The pressure is to be found at which ZnBe2Al2Ni (Pm) has a lattice parameter c of 6.20 Å, within 0.01 Å. Calculations are done with PBE in VASP 6.6.1. No settings other than 0, 4, 8 and 12 GPa are available for runs.

The search begins at 4 GPa, which gives 6.33 Å. So far the result is too high. It is known that pressure usually shortens the lattice parameters. The next setting was therefore 12 GPa, which gave 6.20 Å. This result lies within the tolerance, so no further runs are needed. Total: two runs.